# Which biaxial strain in the (100) plane brings HfAlTlBi2 (P-4m2) to the wanted mean nearest-neighbour distance

At which biaxial strain in the (100) plane does HfAlTlBi2 (P-4m2) reach a mean nearest-neighbour distance of 2.972 Å, within 0.001 Å? I worked this out with PET-OMAD-S calculations in UPET 0.3.1. For the setting itself, the options are limited to -2.4, -1.6, -0.8 and 0 %.

The first run, at 0 %, gave 2.988 Å. With the current value too high, and given that stretching a crystal usually moves its atoms apart, the sensible next step was −0.8 %. It produced 2.980 Å.

A linear estimate from the last two runs gives about −1.60 %. Running at −1.6 %, the nearest setting available, gave 2.971 Å. This lands close enough to the target of 2.972 Å, and the search ended after three runs.